Goal: find, among 11 crystals that contain germanium, a crystal whose minimum direct gap is within 0.100 eV of 0.610 eV. The minimum direct gap of each candidate is calculated separately with HSE03 in the unnamed plane-wave code. Lattice parameters and atomic positions were fixed at the values from a PBE relaxation. Known values of mean atomic mass for all candidates:

```
candidate,mean atomic mass (u)
Hf3GeO8 (C2/m),61
Li2CdGeSe4 (I-42m),64
GeO2 (C2/m),35
Si3GeO8 (C2/m),24
CdAg2GeSe4 (I-42m),90
SiGeSn2O8 (Cmm2),39
Mg2ZnGeO4 (R3m),31
Ge3PbO8 (Cmmm),46
Ge3TeS2 (P-3m1),68
CdCu2GeSe4 (I-42m),79
LiGe2BiO6 (P4/mmm),46
```

Earlier results show a trend for crystals that contain germanium. Those whose mean atomic mass is higher mostly have a smaller minimum direct gap, and this guides the selection.

The search begins with Si3GeO8, which gives 5.294 eV.

Too high. Next is CdAg2GeSe4, whose mean atomic mass is higher at 90 u. Result: 0.546 eV.

This is the crystal the search was looking for.